In this exercise we ask at which pressure the mean nearest-neighbour distance of CdTe (wurtzite) reaches 2.7916 Å, within 0.0030 Å. We answer it with Stillinger-Weber calculations in LAMMPS. Only the settings 0, 0.5, 1, 1.5 and 2 GPa are open to us, so we work with these.

As a starting point we take 0 GPa, which gives 2.8170 Å. The value so far is too high. Since pressure usually brings the atoms closer together, the next setting should be 1 GPa. It gives 2.7856 Å. Since the target falls between the runs at 0 GPa and 1 GPa, the next setting is 0.5 GPa, in between. The result is 2.8011 Å. The target of 2.7916 Å lies between the results for 0.5 GPa and 1 GPa, which are neighbours among the available settings, but neither result is within the tolerance. The closest is 1 GPa, with 2.7856 Å. A straight line between the two results would reach the target at about 0.81 GPa.